This entry searches 11 crystals that contain gallium for a band gap of 0.730 eV, allowing a deviation of 0.060 eV. Each candidate is calculated separately with PW91 in SIESTA. All structures used here were first relaxed with PBEsol. The following table gives the mean atomic mass of every candidate, which is available beforehand:

| candidate | mean atomic mass (u) |
|---|---|
| Al2GaIn2As5 (Cm) | 72.79 |
| Al2GaSbAs2 (Imm2) | 65.88 |
| Sc2Al3Ga2N7 (Cm) | 29.17 |
| Al4GaInSb2As4 (Cm) | 69.64 |
| Ga2InN3 (P3m1) | 49.38 |
| AlGa3AsP3 (R3m) | 50.50 |
| Ga3AlAs4 (Amm2) | 66.98 |
| GaW3C (Pm-3m) | 126.65 |
| Al2GaInSe6 (R3) | 71.23 |
| GaIn2SbAs2 (P3m1) | 95.16 |
| V2Ga5 (P4/mbm) | 64.36 |

Within crystals that contain gallium, earlier calculations show that a smaller band gap mostly accompanies a higher mean atomic mass. Candidates are chosen with this in mind.

The search begins with GaW3C. Its band gap is calculated to be 0.000 eV.

This is too low, so a crystal with a lower mean atomic mass is taken next: GaIn2SbAs2, whose mean atomic mass is 95.16 u. It gives 0.000 eV.

A lower mean atomic mass is called for, as the last value was too low. For Ga3AlAs4, with a mean atomic mass of 66.98 u, the calculation gives 0.718 eV.

Since this result is within the tolerance, the crystal in question is the one looked for.